### Finding the biaxial strain in the (010) plane that gives NbV (Cmmm) a prescribed maximum zone-centre phonon frequency without LO shift

At what biaxial strain in the (010) plane does the maximum zone-centre phonon frequency without LO shift of NbV (Cmmm) come to 207.12 cm⁻¹? A result within 2.00 cm⁻¹ is accepted, and each run is made with PBE in VASP. It is assumed that runs are possible at -2.4, -1.2, 0, +1.2 and +2.4 % and at no other settings.

A first run is made at -1.2 %, and a value of 233.03 cm⁻¹ is obtained. This is too high, and from a single run the direction of the next step cannot be known. A second run is therefore made at -2.4 %, giving 239.24 cm⁻¹.

A straight-line estimate from the last two runs gives approximately +3.8 %. The nearest possible setting, +2.4 %, is taken, and a value of 208.23 cm⁻¹ results. The required value, 207.12 cm⁻¹, is reproduced within the tolerance, and the search is concluded.